For CrGeTe3 (R-3), I searched for the biaxial strain in the (0001) plane that gives a volume per atom of 26.87 Å³ within 0.04 Å³, using PBE+D3(BJ) in GPAW 26.7.0. There are no runs outside -2, -1, 0, +1 and +2 %, so intermediate settings cannot be checked.

First run, at −2 %: 25.98 Å³. The value so far is too low. Since stretching a crystal usually gives it more volume, the next setting to try is −1 %, which gives 26.25 Å³. Fitting a line through the last two results puts the target near +1.3 %. I ran the nearest setting, +1 %: 26.63 Å³. The last two runs, joined by a straight line, reach the target at roughly +2.3 %. At +2 %, the nearest possible setting, the result is 26.87 Å³. This meets the target within the tolerance. Total: four runs.